## What biaxial strain in the (0001) plane gives ZnGaPS (R3m) the wanted volume per atom

Question: at which biaxial strain in the (0001) plane does the volume per atom of ZnGaPS (R3m) reach 20.05 Å³, within 0.02 Å³? I answer it with r2SCAN calculations in GPAW. I can only run the calculations at -1.5, -1, -0.5 and 0 %.

First run at −1 %: 19.77 Å³.

The last result is too low, and stretching a crystal usually gives it more volume. I therefore chose 0 % as the next setting. Result: 20.06 Å³.

This is close enough to 20.05 Å³, and the search ends.

By interpolation between runs, I put the exact crossing of 20.05 Å³ at about −0.034 %.